The pressure at which the mean nearest-neighbour distance of Ir (fcc) equals 2.722 Å, to within 0.002 Å, is found by calculations in MACE with MACE-MPA-0. Runs can be carried out at 0, 4, 8 and 12 GPa and at no other setting.

A first calculation at 0 GPa returns 2.727 Å. The current result is too high. It is known that pressure usually brings the atoms closer together. The search therefore moves to 8 GPa, which yields 2.712 Å. From the last two runs, a straight line puts the target near 2.7 GPa. Taking the closest setting, 4 GPa, gives 2.719 Å. The search ends without a match. The neighbouring settings 0 GPa and 4 GPa give results on either side of 2.722 Å, and both lie outside the tolerance. The nearer of the two is 4 GPa (2.719 Å). Linear interpolation places the target at about 2.5 GPa.

The runs described above are listed below in the order in which they were made.

```
pressure (GPa)  mean nearest-neighbour distance (Å)
0                                             2.727
8                                             2.712
4                                             2.719
```